# Target band gap among crystals that contain chlorine

Task: find which of 13 crystals that contain chlorine has a band gap of 6.2 eV, within 0.2 eV. The band gap is calculated for one candidate at a time with HSE06@PBE in GPAW. All calculations use structures relaxed earlier with r2SCAN. Each candidate is listed with its known mean atomic mass:

<table>
<tr><th>candidate</th><th>structure</th><th>mean atomic mass (u)</th></tr>
<tr><td>LaSCl</td><td>P4/nmm</td><td>69</td></tr>
<tr><td>BaClF</td><td>P4/nmm</td><td>64</td></tr>
<tr><td>CsClO4</td><td>F-43m</td><td>39</td></tr>
<tr><td>Cs2PtCl6</td><td>Fm-3m</td><td>75</td></tr>
<tr><td>AgCl</td><td>P6_3/mmc</td><td>72</td></tr>
<tr><td>Cs2LiBiCl6</td><td>Fm-3m</td><td>69</td></tr>
<tr><td>Cs2NaBiCl6</td><td>Fm-3m</td><td>71</td></tr>
<tr><td>CsPbBrCl2</td><td>P4/mmm</td><td>98</td></tr>
<tr><td>YClO</td><td>P4/nmm</td><td>47</td></tr>
<tr><td>La2B4BrClO8</td><td>P1</td><td>35</td></tr>
<tr><td>TaClO2</td><td>P4/mmm</td><td>62</td></tr>
<tr><td>KSrCl3</td><td>P4/mbm</td><td>47</td></tr>
<tr><td>MgCl2</td><td>rutile</td><td>32</td></tr>
</table>

Earlier results for crystals that contain chlorine indicate that those with a higher mean atomic mass mostly have a smaller band gap, and the search uses this. Starting with TaClO2, the result is 3.0 eV. To raise the result, MgCl2 is tried, with a lower mean atomic mass of 32 u. It gives 6.1 eV. With this crystal the target 6.2 eV is met, and the search ends after two runs.